Finding the biaxial strain in the (001) plane that gives Zn5TeSeS3 (Imm2) a target band gap

The aim was a band gap of 1.745 eV for Zn5TeSeS3 (Imm2), to within 0.005 eV, by adjusting the biaxial strain in the (001) plane. The calculations used LAK in VASP. Runs are possible at -1.5, -1, -0.5 and 0 % and at no other settings.

At -1.5 %, the calculation gives 1.651 eV.

Since the starting point was an extreme setting and the result was too low, the search can only move in one direction. The next candidate is -0.5 %, and it yields 1.711 eV.

Drawing a straight line through the two most recent points puts the target near +0.07 %, so the next run is at 0 %, the closest setting available, and it yields 1.745 eV.

That is close enough to the target of 1.745 eV, and the search concludes after three runs.